We seek the biaxial strain in its plane for which the film height of GaInS2 (single layer) equals 4.958 Å within 0.010 Å. The calculations are done with r2SCAN using GPAW. Runs were possible only at the settings -3, -1.5, 0, +1.5 and +3 %.

Run one is at 0 %, with a result of 4.895 Å.

This is too low. One run does not show which direction to go, so a second run is made at −1.5 %. It gives 4.951 Å. The tolerance is met, and the search stops after two runs.